The aim is to find, among 15 crystals that contain lanthanum, one with a formation energy of −2.0581 eV/atom (tolerance 0.1000 eV/atom). Each candidate is calculated in turn with PBE in Quantum ESPRESSO. The table lists the mean nearest-neighbour distance of each candidate, taken from earlier calculations.

```
candidate      structure  mean nearest-neighbour distance (Å)
LaFeSO2           P4/mmm                                2.223
La3Mg3GaTl2          P-6                                3.081
LaLu2ScO6           P3m1                                2.218
LaYFe2O6          P4/mmm                                2.067
LaCuSeO           P4/nmm                                2.456
La4HfTi3O14         R-3m                                2.086
Ba2LaAg3O7          Pmmm                                2.243
La2ScTiO6         P4/mmm                                2.157
LaBi2               Cmce                                3.208
La3InN             Pm-3m                                2.784
LaScO3              P3m1                                2.192
KLaCrO4             Cmcm                                2.098
La4MnFeRu2Si4      I-42m                                2.624
LaScO3            P2_1/m                                2.093
LiLaTi2O6         P4/mmm                                2.089
```

Earlier results for crystals that contain lanthanum show that those with a larger mean nearest-neighbour distance mostly have a higher formation energy, which guides the choice.

The first candidate is La4MnFeRu2Si4, with a formation energy of −0.6415 eV/atom. Too high. Next is La2ScTiO6, with the smaller mean nearest-neighbour distance of 2.157 Å, giving −3.2393 eV/atom. The last two results, joined by a straight line, suggest a mean nearest-neighbour distance of roughly 2.369 Å. The remaining candidate nearest to it, LaCuSeO at 2.456 Å, yields −2.0038 eV/atom. That matches −2.0581 eV/atom within tolerance, and this crystal is the one looked for, found after three runs.